The question is which strain along [010] under uniaxial stress gives Ge2SnTe2Se (Cm) a uniaxial stress of 0.928 GPa, with a tolerance of 0.090 GPa. Runs with r2SCAN in VASP 6.6.1 settle it. We can run the calculation only at -1.5, -0.75, +0.75 and +1.5 %.

We begin at +0.75 % and obtain 0.449 GPa. The value so far is too low. Since more stretching needs more tensile stress, the next run moves to +1.5 %, which gives 0.906 GPa. This lies within the tolerance, and the search ends after two runs.